The aim was to find the pressure at which the density of ScAl3N4 (Pm-3m) reached 4.10 g/cm³ within 0.01 g/cm³. This was determined from PBE calculations in the unnamed plane-wave code. The grid of settings comprised 0, 4, 8 and 12 GPa only.

A first calculation was made at 8 GPa and gave 4.17 g/cm³. The value obtained so far was too high. Since pressure raises the density, the next run used 4 GPa, which gave 4.10 g/cm³. This was within the tolerance, and the search ended.